For Si3Sn (P3m1), which biaxial strain in the (0001) plane gives an in-plane stress of -1.31 GPa, to within 0.30 GPa? Calculations with PBE, run in Quantum ESPRESSO, will tell us. Calculations can only be run at the following settings: -1.6, -0.8, +0.8 and +1.6 %.

We start at -1.6 %, which gives -2.67 GPa. At this stage the value is too low. We know that more stretching needs more tensile stress, so we move to +0.8 % and obtain 1.23 GPa. From a straight line through the two most recent points, the target lies near -0.76 %. At -0.8 %, the nearest available setting, the result is -1.30 GPa. That is within the tolerance, so the search finishes after three runs.

The following table gathers the runs described above, listed in the order they were done.

| strain (%) | in-plane stress (GPa) |
|---|---|
| -1.6 | -2.67 |
| 0.8 | 1.23 |
| -0.8 | -1.30 |